For Al2Ni (CdI2 type), the biaxial strain in the (0001) plane giving a density of 4.580 g/cm³ within 0.005 g/cm³ is located with PBEsol calculations in VASP. Results can be obtained at 0, +0.5, +1 and +1.5 % and at no intermediate or additional settings.

The first run, at 0 %, gives 4.619 g/cm³. It is known that stretching a crystal usually lowers its density. With the current value too high, +1 % was therefore chosen next, and 4.546 g/cm³ was obtained. Linear estimation from the last two runs gives about +0.53 %. The run is made at +0.5 %, the closest available, with the result 4.582 g/cm³. Since the target is reached within the tolerance, the search is complete.